For LaAgSO (P3m1), the pressure is varied until the mean nearest-neighbour distance reaches 2.389 Å within 0.001 Å. Each run is a PBEsol calculation in the unnamed plane-wave code. No values are stored for settings other than 0, 0.5, 1 and 1.5 GPa.

First, at 1.5 GPa: 2.382 Å. The value so far is too low. Since pressure usually brings the atoms closer together, the next run uses 0.5 GPa, which gives 2.389 Å. This is within the tolerance, so the search ends here.